**Gold-doped crystals screened for a target substitution energy**

Which of 12 gold-doped crystals has a substitution energy of 1.11 eV, to within 0.20 eV? Candidates are calculated one after another with PBEsol in VASP 6.6.1. The distance to the site's neighbours of each candidate is known from earlier calculations and is listed below.

| candidate | crystal structure | defect | mean distance to neighbours (Å) |
|---|---|---|---|
| CoSi2 | fluorite | Au-doped, cell of 24 atoms | 2.499 |
| Pd6Si2Ge | P-62m | Au-doped, cell of 27 atoms | 2.782 |
| ZrCuSi2 | P4/nmm | Au-doped, cell of 32 atoms | 2.570 |
| PdPtSi | I-4m2 | Au-doped, cell of 24 atoms | 2.511 |
| PdTe | NiAs type | Au-doped, cell of 32 atoms | 2.847 |
| ZnCd3Te4 | P-43m | Au-doped, cell of 32 atoms | 2.702 |
| PdSe2 | Pa-3 | Au-doped, cell of 24 atoms | 2.680 |
| CdSnSb2 | I-42d | Au-doped, +0.75% biaxial strain in the (001) plane, cell of 32 atoms | 2.670 |
| RuB2 | Pmmn | Au-doped, cell of 24 atoms | 2.274 |
| HfNi2Si2 | I4/mmm | Au-doped, cell of 25 atoms | 2.400 |
| MgSiN2 | R-3m | Au-doped, cell of 28 atoms | 2.270 |
| Al3Ag | C2/m | Au-doped, cell of 36 atoms | 2.841 |

In earlier results for gold-doped crystals, those with a larger distance to the site's neighbours have, for the most part, a lower substitution energy. The selection of candidates takes this into account.

The first candidate is Au-doped Pd6Si2Ge, whose substitution energy comes out as 0.76 eV.

This lies below the target. With its smaller distance to the site's neighbours of 2.702 Å, Au-doped ZnCd3Te4 is calculated next and gives 1.28 eV.

The deviation from the target is within the tolerance, which identifies this crystal as the one sought.